Runs with r2SCAN+D3(BJ) in GPAW are used to find the pressure at which WMo3Se2S6 (Cm) reaches a volume per atom of 18.565 Å³. A deviation of up to 0.080 Å³ is accepted. The settings available for runs are 0, 1.5, 3 and 6 GPa, and no others.

The first run, at 1.5 GPa, gives 17.992 Å³. So far the result is too low. Since pressure lowers the volume per atom, the next run uses 0 GPa. The result is 18.517 Å³. The tolerance is met, so the search ends. It took two runs in total.